Which of these 9 crystals of space group R-3m reaches a minimum direct gap of 2.691 eV, to within 0.200 eV? To find out, we run LDA calculations in Elk, one crystal after another. Before these calculations, the crystal structures had been relaxed with PBE+D3(BJ). To guide the choice, here is the known mean atomic mass of each candidate.

```
candidate  mean atomic mass (u)
MgBr2                     61.37
GeC                       42.32
MgI2                      92.70
MgCl2                     31.74
As2S3                     49.20
ZrNCl                     46.89
CdBr2                     90.74
Bi2S3                    102.83
MgF2                      20.77
```

The search draws on a trend seen in earlier results for crystals of space group R-3m: a higher mean atomic mass mostly comes with a smaller minimum direct gap.

We start with MgF2, which gives 6.385 eV. Above target. Going to a higher mean atomic mass, we calculate CdBr2 (90.74 u) and get 2.616 eV. This crystal meets the target within the tolerance. The search took two runs in total.